Screening films with (100) faces for a chosen ionisation energy

The question is which of 11 films with (100) faces has an ionisation energy of 5.474 eV within 0.200 eV. To answer it, we calculate the ionisation energy with HSE06@PBE in GPAW, taking the candidates one by one. All crystal structures had first been relaxed with LDA, and the calculations were then carried out on those structures.

The table below gives the band gap of every candidate, taken from earlier calculations.

```
candidate      crystal structure                    film  band gap (eV)
MgZnF4(100)                 Cmmm                   9.7 Å          6.875
Ga2InAs3(100)               Imm2                   8.1 Å          1.628
In3AsP2(100)                Imm2                   8.3 Å          1.838
KAuCl4(100)               I4/mcm                  10.6 Å          2.924
SiGeN2O(100)                P2_1                   4.8 Å          4.356
Al2O3(100)                  C2/m                  11.4 Å          6.341
GaIn2P3(100)                Imm2                   4.0 Å          2.431
ZrSi3O8(100)                Cmmm                   8.9 Å          3.999
Ga2O3(100)                  C2/m                  17.7 Å          4.207
SiPbO4(100)               Pmn2_1                   6.0 Å          1.753
ZnHgF4(100)                    –  10 Å, F at the surface          3.441
```

Earlier results for films with (100) faces show that those with a larger band gap mostly have a higher ionisation energy, and this guides our choice among the candidates.

We start with ZrSi3O8(100), whose ionisation energy comes out as 8.003 eV. As the last result is too high, we pick Ga2InAs3(100), whose band gap of 1.628 eV is smaller, and find 5.263 eV. A straight line through the last two results puts the target at a band gap of about 1.811 eV. Of the crystals left, In3AsP2(100) comes nearest, with 1.838 eV, and it gives 5.466 eV. With this result inside the tolerance, we have found the crystal we were looking for.